Target: a density of 8.24 g/cm³ for La2HfMnO6 (P4/mmm), within 0.01 g/cm³. The pressure is varied. Runs use PBEsol in Quantum ESPRESSO 7.5. Runs are available only at 0, 1.5, 3 and 6 GPa.

At 0 GPa, the first run gives 7.99 g/cm³. The value so far is too low. Since pressure raises the density, the next setting is 1.5 GPa. It gives 8.06 g/cm³. A linear estimate from the last two runs puts the target at about 5.4 GPa. The next run is at 6 GPa, the nearest setting. Result: 8.24 g/cm³. This is within the tolerance. The search ends.